Identifying a crystal with the target electron affinity among single layers that contain fluorine

To find an electron affinity of 1.61 eV within 0.20 eV among 8 single layers that contain fluorine, candidates are calculated one at a time with PBE in VASP 6.6.1. Previously calculated band gaps of the candidates are given in the table below.

```
candidate  band gap (eV)
BaSn2PbF8           4.37
TiSnF8              3.90
TlF                 3.62
ZnCdF4              3.88
CdF2                3.83
H3OF                7.06
ZrSnF6              4.92
CuAuO4F2            1.10
```

For single layers that contain fluorine, earlier results indicate that the electron affinity is mostly smaller where the band gap is larger. This guides the choice.

We start with TlF, whose electron affinity comes out as 2.07 eV.

Being too high, the result calls for a larger band gap. TiSnF8, with 3.90 eV, gives 6.81 eV.

Contrary to the rule of thumb, the result moved away from the target with TiSnF8. Factors other than the band gap play a role, and we go on. Since the result is too high, we turn to a larger band gap and take H3OF (7.06 eV). It gives 1.77 eV.

This result is within tolerance of the target, so this is the crystal sought.